Target: electron affinity of Bi4Te3Se3 (single layer) at 4.94 eV ± 0.02 eV. Variable: biaxial strain in its plane. Method r2SCAN+D3(BJ), program VASP. Structures relaxed beforehand with PBE. Runs are available only at 0, +0.75, +1.5 and +2.25 %.

First run at 0 % gives 4.72 eV. Result of the first run is below the target. That run already sat at the limit of the range, so the search can only move one way. +0.75 % gives 4.83 eV. From a linear fit to the last two runs, target near +1.50 %. Closest setting +1.5 % gives 4.94 eV. This is within the tolerance around the target of 4.94 eV, so the search ends here after three runs.